Calculations with optB88-vdW in CP2K are used to find the strain along [0001] under uniaxial stress at which the transverse strain of CdTe (wurtzite) matches -0.301 %, with a tolerance of 0.030 %. Runs were possible at -1, -0.5, +0.5 and +1 % only, and the discussion below is confined to these settings.

Beginning at -1 %, the first run returns 0.307 %. At -0.5 %, the calculation gives 0.153 %. This setting was selected because the preceding value was too high and because a crystal that is stretched in one direction usually shrinks across it.

A straight line through the last two results reaches the target at about +0.97 %. The nearest available setting is +1 %, which gives -0.289 %. The result agrees with the target of -0.301 % to within the tolerance, so no further runs are required.

The runs described above are collected in the table below, in the order in which they were carried out.

```
strain (%)  transverse strain (%)
-1                          0.307
-0.5                        0.153
1                          -0.289
```